We want a mean nearest-neighbour distance of 2.154 Å for HfTiNb2N4 (P2/m), within 0.001 Å. The setting to change is the biaxial strain in the (001) plane. All runs are PBEsol calculations in VASP 6.6.1. Only a fixed set of settings can be used. These are -0.75, 0, +0.75 and +1.5 %.

The first setting is 0 %. It gives 2.161 Å. The last run gives a value that is too high. The next setting follows from the fact that stretching a crystal usually moves its atoms apart. It is -0.75 %, and it gives 2.154 Å. This meets the target. The search is over after two runs.